### Matching the shear modulus to a target across crystals of space group C2

One of 14 crystals of space group C2 is wanted whose shear modulus is 42.62 GPa within 4.00 GPa. The shear modulus comes from r2SCAN runs in the unnamed plane-wave code, one crystal per run.

The mean nearest-neighbour distance of each candidate is known from earlier calculations:

| candidate | mean nearest-neighbour distance (Å) |
|---|---|
| In2Cu2Se3S | 2.40 |
| Ge3SnSe8 | 2.38 |
| Y2Sc3AlN6 | 2.17 |
| Ge2SnO6 | 1.76 |
| ScAlSi2O7 | 1.69 |
| In2Cu2SeS3 | 2.37 |
| Ge2CO6 | 1.54 |
| Mg2ZnCd2HgTe6 | 2.75 |
| Ga4Cu2P2Se3S | 2.34 |
| In2Au2SeS3 | 2.40 |
| Li2In4Bi2Se3S | 2.60 |
| Si3Ge3N8 | 1.76 |
| ScGaSi2O7 | 1.70 |
| ScInSi2O7 | 1.71 |

Earlier results for crystals of space group C2 show that those with a larger mean nearest-neighbour distance mostly have a lower shear modulus. This guides the choice of candidates.

We start with Y2Sc3AlN6 and obtain 116.80 GPa. Since that is too high, Mg2ZnCd2HgTe6, with a larger mean nearest-neighbour distance of 2.75 Å, is next. Result: 15.13 GPa. A straight line through the last two results gives a target mean nearest-neighbour distance of about 2.59 Å. Li2In4Bi2Se3S, at 2.60 Å, is the closest one left and yields 15.48 GPa. Below the target. Next is Ga4Cu2P2Se3S, whose mean nearest-neighbour distance is smaller at 2.34 Å, with a result of 39.59 GPa. This is the crystal that was looked for. Total: four runs.